To find the pressure that brings the lattice parameter b of Sc2TaVAl2As2 (Pm) to 3.7494 Å (within 0.0020 Å), a series of PBEsol calculations was run in VASP. Runs are available only at 0, 1.5, 3 and 6 GPa.

At 0 GPa, the starting point, the result is 3.7591 Å.

At this stage the value is too high. Given that pressure usually shortens the lattice parameters, 1.5 GPa is the setting to try. It returns 3.7484 Å.

That is within tolerance of the target, so the search stops here.